The task is to find the biaxial strain in the (0001) plane at which Y2O3 (P-3m1) has a mean nearest-neighbour distance of 2.3020 Å, within 0.0020 Å. The runs use PET-MAD-S 1.6 in UPET 0.3.1. The set of possible settings is fixed. It consists of 0, +0.8, +1.6 and +2.4 %.

The first run is at 0 %. It gives 2.2713 Å.
Because stretching a crystal usually moves its atoms apart and the current value is too low, the next setting to try is +1.6 %. This yields 2.2943 Å.
Draw a straight line through the last two results. It meets the target at roughly +2.14 %. Next run: +2.4 %, giving 2.3062 Å.
No setting meets the tolerance. +1.6 % and +2.4 % are neighbouring settings. The target 2.3020 Å lies between their results, but neither result is close enough. The closer one is +2.4 %, with 2.3062 Å. A straight line between the two results reaches the target at about +2.12 %.